At which biaxial strain in the (100) plane does the mean nearest-neighbour distance of Hf2VWO8 (Cmmm) reach 1.982 Å, within 0.001 Å? I answer this with r2SCAN calculations in VASP. Runs are available at -1, 0, +1 and +2 % and at no other setting.

The first calculation is at 0 %. It gives 1.978 Å. The value so far is too low. Since stretching a crystal usually moves its atoms apart, I know which side to search on, and I try +2 % next. It gives 1.986 Å.

I fit a straight line to the last two runs and read off about +1.0 %. The run at +1 %, the nearest available setting, gives 1.982 Å. That is within the tolerance, which ends the search.